Finding the pressure that gives LiBr (rock salt) a chosen volume per atom

We want the volume per atom of LiBr (rock salt) to come to 21.070 Å³, within 0.050 Å³, and ask which pressure achieves this. The answer comes from PBE calculations in CP2K 2026.2. We can carry out runs at 0, 0.5, 1 and 1.5 GPa and at no other settings.

Our first calculation is made at 1.5 GPa. It gives 20.007 Å³. So far the value is too low. Physics gives a clear hint here: pressure lowers the volume per atom. Following that hint, we move to 1 GPa and obtain 20.338 Å³. A linear estimate from the last two runs puts the target near -0.11 GPa. The nearest setting we can use is 0 GPa, and it gives 21.089 Å³. This meets the tolerance, and no further runs are needed.